### Biaxial strain in the (110) plane and the volume per atom of Ti2NbAl10W3 (P4mm)

We search for the biaxial strain in the (110) plane that brings the volume per atom of Ti2NbAl10W3 (P4mm) to 15.992 Å³ within 0.060 Å³, using PET-OMAD-S in UPET 0.3.1. The setup permits calculations at -1.5, 0, +1.5 and +3 % and at no other settings.

At 0 %, the first run yields 15.243 Å³. The current result is too low, and stretching a crystal usually gives it more volume. The search therefore tries +3 % next and obtains 15.994 Å³. The result lies within the tolerance, which ends the search after two runs.